The aim is to find the pressure at which TaWMo2C4 (P3m1) has a volume per atom of 10.37 Å³, to within 0.01 Å³. Each run uses PBEsol in GPAW. No setting other than 0, 1.5, 3 and 4.5 GPa is available for a run.

A first calculation at 0 GPa yields 10.45 Å³.

The current result is too high, and pressure lowers the volume per atom. This points to 1.5 GPa as the next setting. The run there gives 10.41 Å³.

The last two runs, joined by a straight line, meet the target near 3.0 GPa. Of the available settings, 3 GPa is closest. It gives 10.37 Å³.

The search ends here, after three runs. The result is within the tolerance.